## Selecting from point defects in crystals that contain antimony by change in volume per atom

We look among 11 point defects in crystals that contain antimony for one with a change in volume per atom of 1.242 %, within 0.090 %. The change in volume per atom is calculated for one candidate at a time, with PBE in the unnamed code. Known values of distance to the site's neighbours from earlier calculations:

| candidate | crystal structure | defect | mean distance to neighbours (Å) |
|---|---|---|---|
| ZnSb2O4 | P4_2/mbc | B-doped, cell of 28 atoms | 2.01 |
| GaSb | zinc blende | Sn-doped, cell of 32 atoms | 2.66 |
| AlGaSbAs | R3m | Si-doped, +0.8% biaxial strain in the (0001) plane, cell of 28 atoms | 2.47 |
| Ga6SbAs3PN | Cm | Ge-doped, cell of 48 atoms | 2.42 |
| Al5Sb2As2P | Cm | Te-doped, cell of 30 atoms | 2.75 |
| PbSbClO2 | Cmcm | Cu-doped, cell of 30 atoms | 1.98 |
| Al2SbAs | P3m1 | P-doped, cell of 36 atoms | 2.46 |
| Al2In2Sb3As | Pm | P-doped, cell of 32 atoms | 2.55 |
| InSb | zinc blende | Pb-doped, cell of 32 atoms | 2.98 |
| GaB2Sb2As | P3m1 | Si-doped, cell of 24 atoms | 2.55 |
| Ga4B2SbP5 | P3m1 | Hg-doped, cell of 48 atoms | 2.45 |

The choice follows a trend from earlier results for point defects in crystals that contain antimony: where the distance to the site's neighbours is larger, the change in volume per atom is mostly larger.

1. First, Te-doped Al5Sb2As2P: the change in volume per atom is 0.048 %.
2. Since the value is too low, we try Pb-doped InSb. Its distance to the site's neighbours of 2.98 Å is larger. The result is 1.260 %.

This crystal matches the target of 1.242 %. No further candidates are needed.